# TiRuO3 (R3c): biaxial strain in the (0001) plane required for a specified minimum direct gap

The minimum direct gap of TiRuO3 (R3c) depends on the biaxial strain in the (0001) plane, and PBE runs in CP2K 2026.2 are used to find where it reaches 0.364 eV, within 0.010 eV. The crystal structures were relaxed beforehand with a different method, r2SCAN. The set of permitted settings is limited to -3, -2, -1 and 0 %.

At -3 %, the first run yields 0.248 eV. Only settings on one side of the first run remain, since that run sat at the end of the range and fell below the target. Running -2 % gives 0.296 eV.

The last two runs define a straight line that meets the target at about -0.6 %. The nearest possible setting, -1 %, yields 0.368 eV. The result matches the target 0.364 eV within the tolerance, so no further runs are needed.